The question is at which biaxial strain in the (001) plane the strain normal to the plane of SrTi2PbO6 (P4/mmm) reaches 0.728 %, within 0.070 %. It is answered by MACE-MPA-0 calculations in MACE. The runs are restricted to -1, -0.5, +0.5 and +1 %.

The first run is made at -0.5 %, and 0.382 % is obtained. Because a crystal that is stretched in a plane usually gets thinner across it, a value that is too low indicates on which side the next setting should lie. The setting -1 % was taken and yielded 0.776 %. This result is accepted, as it falls within the tolerance of the target. The search required two runs.